This section determines the pressure at which YSc2Al3O9 (Cmmm) has a mean nearest-neighbour distance of 1.9243 Å, within 0.0005 Å, using SevenNet-0 in SevenNet. Runs are restricted to 0, 2, 4 and 6 GPa, and no intermediate settings can be computed.

Starting at 0 GPa, the calculation yields 1.9275 Å.

It is known that pressure usually brings the atoms closer together. As the current value is too high, the next setting is 2 GPa, and it gives 1.9240 Å. Since the result falls within the tolerance of the target, the search ends.